# Which of the crystals of space group P3m1 that contain sulfur has the required band gap

The problem is to find which of 13 crystals of space group P3m1 that contain sulfur has a band gap of 0.473 eV, within 0.080 eV. The band gap is calculated with r2SCAN in VASP 6.6.1, for one candidate at a time. It should be mentioned that the crystal structures had been relaxed with PBEsol before these values were calculated. The table below gives the mean atomic mass of every candidate, which is known beforehand.

| candidate | mean atomic mass (u) |
|---|---|
| CuBiS2 | 84.16 |
| Hg4Pb2Te3S3 | 141.31 |
| Hg3Te2S | 148.17 |
| Zn5Cd3S8 | 57.54 |
| Cd3HgTe2SeS | 113.01 |
| ZnPb2SeS2 | 103.81 |
| Cd7HgTe2S6 | 89.69 |
| Mg3Zn5SeS7 | 43.95 |
| MgCd2SeS2 | 65.37 |
| Cd2HgSeS2 | 94.75 |
| Cd4As2S | 90.22 |
| ZnHgS2 | 82.52 |
| Zn4Pb4Te5S3 | 114.03 |

Among crystals of space group P3m1 that contain sulfur, a higher mean atomic mass has mostly gone together with a smaller band gap in earlier results. We use this tendency to choose among the candidates. We begin with Cd3HgTe2SeS, for which the calculation gives 0.150 eV. As the result is too low, we proceed to ZnPb2SeS2, whose mean atomic mass of 103.81 u is lower. The calculation gives 0.194 eV. From a linear estimate based on the last two results, the target should lie at a mean atomic mass of about 45.47 u. The nearest candidate left is Mg3Zn5SeS7 (43.95 u), which gives 2.348 eV. Assuming a straight-line relation between the last two results, we arrive at a mean atomic mass of about 96.06 u. Taking Cd2HgSeS2, at 94.75 u the nearest remaining, we find 0.433 eV. This crystal is therefore the one sought, and the search ends here.